To identify which of 9 films with (10-10) faces has a surface energy of 4.42 J/m² within 0.10 J/m², we compute the surface energy of individual candidates sequentially with PBEsol in VASP.

Earlier calculations provide the mean nearest-neighbour distance for every candidate, as summarised in the following table.

```
candidate        crystal structure    film  mean nearest-neighbour distance (Å)
NiBi(10-10)              NiAs type   7.1 Å                                 2.57
NiAg(10-10)                   R-3m   6.2 Å                                 2.49
ZrRu2(10-10)              P6_3/mmc  13.3 Å                                 2.66
Ga5InAs6(10-10)               P31m  12.1 Å                                 2.45
TiTaC2(10-10)                 R-3m   4.5 Å                                 2.03
InAs(10-10)               wurtzite   7.5 Å                                 2.60
ScHf5(10-10)                 P-62m  14.3 Å                                 3.03
HfTa2C3(10-10)               P-3m1   5.5 Å                                 2.04
YSc2N3(10-10)                P-3m1   8.5 Å                                 2.09
```

Within films with (10-10) faces, a larger mean nearest-neighbour distance has mostly been found together with a lower surface energy in previous results, and this observation informs which candidate is examined next.

We begin with ZrRu2(10-10), for which the surface energy comes out as 2.75 J/m². The value lies below the target. The next candidate, YSc2N3(10-10), has a smaller mean nearest-neighbour distance of 2.09 Å and gives 3.14 J/m². The result being too low, the search proceeds to TiTaC2(10-10), whose mean nearest-neighbour distance of 2.03 Å is smaller. It returns 4.43 J/m². This identifies the crystal sought, and no further candidates need to be examined.